**Finding the strain along [010] under uniaxial stress that gives GeSn3O8 (Cmmm) the wanted mean nearest-neighbour distance**

Using PBEsol in VASP 6.6.1, we look for the strain along [010] under uniaxial stress at which the mean nearest-neighbour distance of GeSn3O8 (Cmmm) equals 1.9761 Å to within 0.0004 Å. Keep in mind that calculations are available only at -1, 0, +1 and +2 %, so the answer has to be one of these settings.

The calculation at 0 % comes out at 1.9738 Å. So far the result is too low. Recall that stretching a crystal usually moves its atoms apart. Following that, we try +2 % next and obtain 1.9789 Å. A linear estimate from the last two points puts the target near +0.9 %. We take the closest setting, +1 %, and obtain 1.9763 Å. That is close enough to the target of 1.9761 Å, and the search ends after three runs.

The table below lists all runs described above, in the order in which they were made.

| strain (%) | mean nearest-neighbour distance (Å) |
|---|---|
| 0 | 1.9738 |
| 2 | 1.9789 |
| 1 | 1.9763 |